Setting the share of Cd replaced by Zn for a target density in CdO (rock salt)

Which share of Cd replaced by Zn brings the density of CdO (rock salt) to 7.201 g/cm³, give or take 0.060 g/cm³? Runs with PBE in the unnamed plane-wave code settle it. The available runs cover 0, 25, 50, 75 and 100 % and nothing in between.

A first run at 100 % returns 6.658 g/cm³. With the first run at an extreme setting already falling short, the search can move in one direction only. It continues with 75 % and obtains 6.930 g/cm³. The last two results, joined by a straight line, suggest about 50 %. At 50 %, the nearest setting on offer, the value is 7.232 g/cm³. This lies close enough to the target to end the search.